Search over biaxial strain in the (001) plane for a target strain normal to the plane of Ba2ZrTiO6 (Fm-3m)

For Ba2ZrTiO6 (Fm-3m), the biaxial strain in the (001) plane is varied until the strain normal to the plane comes to -0.94 % within 0.10 %. Method: PET-OMat-S, program: UPET. No settings other than -2, -1, +1 and +2 % can be run.

Starting at +2 %, a value of -1.26 % is found. The value so far is too low. Since a crystal that is stretched in a plane usually gets thinner across it, the next setting was taken on the side this indicates: +1 %, which gave -0.66 %. The target of -0.94 % is bracketed by the results for +1 % and +2 %, and these settings are neighbours, but both results are outside the tolerance. The search therefore ends without a setting. The closest result is -0.66 %, obtained with +1 %. A straight line between the two results gives about +1.5 %.